Determination of the thickness of a film with (11-20) faces yielding a specified electron affinity for ZnHgSeS (P3m1)

The question is at which thickness of a film with (11-20) faces the electron affinity of ZnHgSeS (P3m1) comes to 4.3 eV, within 0.1 eV. It was answered by calculations with PBEsol using Quantum ESPRESSO. Only the values 4, 6.1, 8.1 and 10.1 Å can be sampled in the calculations.

The first run, at 8.1 Å, gave 4.5 eV. The result exceeds the target. Since one run cannot indicate the direction, a further run was made at 4 Å, which yielded 3.9 eV. With the target enclosed by the runs at 4 Å and 8.1 Å, the setting 6.1 Å was chosen in between. It yielded 4.3 eV. This result is within the tolerance, so the search was concluded.

A complete list of the runs, arranged in order of execution, is given in the following table.

```
thickness (Å)  electron affinity (eV)
8.1                               4.5
4                                 3.9
6.1                               4.3
```